# Finding the pressure that gives Zr2HfTiO8 (P2) a prescribed mean nearest-neighbour distance

The mean nearest-neighbour distance of Zr2HfTiO8 (P2) is to be brought to 1.983 Å, with a tolerance of 0.001 Å, by varying the pressure. All values are obtained from PBEsol calculations in VASP 6.6.1. It is assumed that runs are possible at 0, 1.5, 3 and 6 GPa and at no other settings.

The first run, at 0 GPa, gives 2.002 Å.

It is known that pressure usually brings the atoms closer together. With the current value too high, the setting is therefore moved to 3 GPa, and 1.992 Å is obtained.

From a linear estimate based on the last two results, the target should be reached near 5.7 GPa. The run is therefore made at 6 GPa, the closest setting available, and 1.984 Å is obtained.

Since this lies within the tolerance, no further run is needed.